The aim here is to find the share of Ge replaced by Si at which NiPd2PtGe4 (Pm) attains a density of 9.79 g/cm³, to within 0.07 g/cm³. The answer comes from calculations with PET-OMat-S, run in UPET. Calculations are available only at the following settings: 0, 25, 50, 75 and 100 %.

The first run, at 25 %, gives 9.46 g/cm³. This is too low, and a single run does not show which way to go, so a second run is made at 0 %. It gives 9.82 g/cm³. The result falls within the tolerance, which concludes the search.